For Ti3Al5 (Pmmm), we look for the strain along [100] under uniaxial stress giving a mean nearest-neighbour distance of 2.7549 Å, accepting results within 0.0010 Å. The calculations use PBEsol in VASP. Runs are possible at -2, -1, 0, +1 and +2 % and at no other setting.

The search begins with a run at +1 %. The result is 2.7487 Å. Because stretching a crystal usually moves its atoms apart and the current value is too low, the workflow selects +2 % as the next setting. It returns 2.7555 Å. That is within the tolerance of the target value, and no further runs are needed.